Solution: choosing the strain along [100] under uniaxial stress that gives Zr2HfTiO8 (I-42m) its wanted minimum direct gap

The task is to find the strain along [100] under uniaxial stress at which Zr2HfTiO8 (I-42m) has a minimum direct gap of 4.034 eV, within 0.004 eV. The runs use r2SCAN in VASP 6.6.1. Runs can be done only at -3, -1.5, 0, +1.5 and +3 %.

A first calculation at 0 % yields 4.003 eV.

The result lies below the target. To find the direction, a second run is made at −3 %: 4.041 eV.

The runs at −3 % and 0 % bracket the target. A run at −1.5 %, between them, gives 4.022 eV.

Final answer: none of the settings works. The results for −3 % and −1.5 %, two neighbouring settings, bracket the target of 4.034 eV, but both lie outside the tolerance. The best is −3 %, with 4.041 eV. Linear interpolation reaches the target at roughly −2.4 %.